Search over 9 crystals that contain indium for a bulk modulus of 158.97 GPa, to within 1.00 GPa. Calculations: PET-OMAD-S in UPET, one crystal at a time.

Table of formation energies for the candidates, taken from earlier calculations:

```
candidate,formation energy (eV/atom)
GaIn4Sb3P2 (Cm),-0.1195
AlIn2SbAs2 (Imm2),-0.1823
In4As2PN (Pm),-0.0539
Al2InAs2N (I-4m2),-0.3541
AlIn2Sb2N (I-4m2),0.1377
AlGa5In2P8 (P3m1),-0.3432
In5SbAs2P2 (R3m),-0.1481
AlInS3 (P6_3/mmc),-0.7656
Sc5InN6 (Cm),-1.6095
```

Past results for crystals that contain indium: where the formation energy is higher, the bulk modulus is mostly lower. Choosing candidates on that basis.

Started with AlIn2Sb2N. Its bulk modulus comes out at 63.56 GPa. Going to a lower formation energy because the value is too low: Sc5InN6, formation energy -1.6095 eV/atom, result 158.97 GPa. Match found: this is the crystal that was looked for. Search closed.